Of 9 crystals of space group P4/mmm, which reaches a maximum zone-centre phonon frequency without LO shift of 316 cm⁻¹, within 20 cm⁻¹? Calculations with PBE in VASP answer this, one candidate at a time. Known mean atomic mass of the candidates:

```json
[
  {"candidate": "GaAlN2", "mean atomic mass (u)": 31.18},
  {"candidate": "Cd2SeS", "mean atomic mass (u)": 83.96},
  {"candidate": "Ti2AlGa", "mean atomic mass (u)": 48.11},
  {"candidate": "SrZrAl2O6", "mean atomic mass (u)": 32.88},
  {"candidate": "ZrPdSi2", "mean atomic mass (u)": 63.45},
  {"candidate": "Ru2SiGe", "mean atomic mass (u)": 75.71},
  {"candidate": "SrHfAl2O6", "mean atomic mass (u)": 41.61},
  {"candidate": "SrTiAl2O6", "mean atomic mass (u)": 28.54},
  {"candidate": "Mg2ZrTiO6", "mean atomic mass (u)": 28.37}
]
```

The choice is guided by earlier results for crystals of space group P4/mmm: a higher mean atomic mass usually comes with a lower maximum zone-centre phonon frequency without LO shift.

Starting with SrZrAl2O6 gives a maximum zone-centre phonon frequency without LO shift of 808 cm⁻¹.

The value lies above the target, so ZrPdSi2 is chosen for its higher mean atomic mass, 63.45 u. It yields 320 cm⁻¹.

This meets the target within the tolerance, so the search ends here with this crystal.